### Setting the biaxial strain in the (0001) plane to obtain a given minimum direct gap for WMoS4 (P-6m2)

To find where the minimum direct gap of WMoS4 (P-6m2) equals 1.31 eV within 0.01 eV, we vary the biaxial strain in the (0001) plane and calculate each setting with LDA in Elk. The structures come from a prior relaxation with PBE+D3(BJ). We compute this quantity only at 0, +0.75, +1.5 and +2.25 %.

The first run, at 0 %, gives 1.55 eV. The search starts at one end of the range, where the value turns out too high. The remaining settings all lie on one side, and the run with +0.75 % returns 1.47 eV. A straight line through the last two runs reaches the target at about +2.25 %. The nearest available setting, +2.25 %, gives 1.31 eV. This result lies within the tolerance, and the search ends.